**The share of Ag replaced by K needed for a chosen band gap in AgCl (rock salt)**

Target: a band gap of 1.458 eV for AgCl (rock salt), with a tolerance of 0.100 eV. We vary the share of Ag replaced by K and calculate each case with PBEsol in FLEUR MaX-R8.1. Any run has to use one of 0, 25, 50, 75 and 100 %. Settings in between are not available.

The first run, at 100 %, gives 5.096 eV.

The first run used an end of the available range and gave a value above the target. Only settings on one side remain, so 75 % is run next. It gives 1.756 eV.

We moved toward the target but not far enough. The next run, at 50 %, gives 1.259 eV.

The two neighbouring settings 50 % and 75 % give results on either side of 1.458 eV, and both are outside the tolerance. 50 % is the nearer of the two, with 1.259 eV. If we connect the two results with a straight line, it meets 1.458 eV at about 60 %.